The strain along [0001] under uniaxial stress at which the minimum direct gap of LaAgO2 (R-3m) reaches 2.940 eV, within 0.020 eV, is sought here by calculations with PBE in FLEUR. The crystal structures had previously been relaxed with PBEsol. The settings considered here are restricted to -2, -1, 0, +1 and +2 %.

Starting at 0 %, the calculation gives 3.046 eV. The result exceeds the target. A second run, at -2 %, is needed to establish the direction, and it gives 2.896 eV.

A straight line through the last two runs reaches the target at about -1.4 %. The nearest available setting, -1 %, gives 2.973 eV. The results for -2 % and -1 % lie on either side of 2.940 eV, and no other settings are available between them. Since both miss the tolerance, the search is concluded without success. The closer result, 2.973 eV, belongs to -1 %, and a linear estimate places the target near -1.4 %.

In the table below, the runs are reproduced in the order in which they were made.

```
strain (%)  minimum direct gap (eV)
0                             3.046
-2                            2.896
-1                            2.973
```